Goal: a density of 6.162 g/cm³ (tolerance 0.010 g/cm³) for Ga2Ge2Te5 (P-3m1), by adjusting the biaxial strain in the (0001) plane. Method: r2SCAN+rVV10 in VASP. My runs are restricted to a fixed set of settings, namely 0, +1, +2 and +3 %.

Starting point: +1 %, result 6.245 g/cm³. The last value was too high. Because stretching a crystal usually lowers its density, I chose +2 % for the next run, and it gave 6.192 g/cm³. A straight line through the last two runs reaches the target at about +2.6 %. The nearest available setting is +3 %, which gave 6.144 g/cm³. I found no setting that gives 6.162 g/cm³ within the tolerance. The settings +2 % and +3 % are adjacent, and their results lie on either side of the target without reaching it. Of the two, +3 % comes closest with 6.144 g/cm³. Interpolating linearly, the target would be reached at about +2.6 %.

The table below lists all runs described above in the order in which I made them.

| strain (%) | density (g/cm³) |
|---|---|
| 1 | 6.245 |
| 2 | 6.192 |
| 3 | 6.144 |